# The pressure at which Sn (diamond) reaches a given density

At what pressure does the density of Sn (diamond) come to 6.5 g/cm³, within 0.1 g/cm³? This is answered by calculations with PBEsol, carried out in the unnamed code. Within this data set, results can only be looked up at -2, -1, 0, 0.9, 2.1, 4.5, 9, 15 and 22.5 GPa.

A first run is made at 22.5 GPa. It gives 7.4 g/cm³.

We know that pressure raises the density. With the value so far too high, the next run is placed at 2.1 GPa. It gives 5.9 g/cm³.

Following a straight line through the two most recent runs, the target would be met at roughly 10.26 GPa. At 9 GPa, the nearest setting, the result is 6.5 g/cm³.

This meets the target of 6.5 g/cm³ within the tolerance. The search took three runs in total.